**Searching among films with (0001) faces for a given band gap**

One at a time, 8 films with (0001) faces are calculated with PBEsol in Quantum ESPRESSO 7.5 until one has a band gap of 1.4 eV, within 0.1 eV. The mean nearest-neighbour distance of the candidates, taken from earlier calculations, is listed below.

```
candidate         crystal structure                     film  mean nearest-neighbour distance (Å)
InGe2(0001)                       –   8 Å, Ge at the surface                               3.0112
Ba9Sc2GaN9(0001)                  –   8 Å, Sc at the surface                               2.2911
Rh3Si2(0001)                      –  10 Å, Rh at the surface                               2.3925
CdSnO3(0001)                    R-3                   15.0 Å                               2.0870
Rb3Sb(0001)                P6_3/mmc                   16.7 Å                               3.6709
Ti3Zn2O8(0001)                 R-3m                   14.1 Å                               1.9316
TiNi3(0001)                P6_3/mmc                   18.5 Å                               2.4579
TaSi2(0001)                  P6_222                    8.7 Å                               2.5762
```

The choice is guided by earlier results for films with (0001) faces: where the mean nearest-neighbour distance is larger, values of band gap are mostly lower.

For Ti3Zn2O8(0001), the first candidate, the band gap is 2.2 eV. The value is too high, so Rh3Si2(0001) is tried next for its larger mean nearest-neighbour distance of 2.3925 Å. It gives 0.0 eV. The last two results, joined by a straight line, suggest a mean nearest-neighbour distance of about 2.0992 Å. Among the rest, CdSnO3(0001) (2.0870 Å) is nearest. It gives 1.4 eV. Being close enough to 1.4 eV, this crystal ends the search.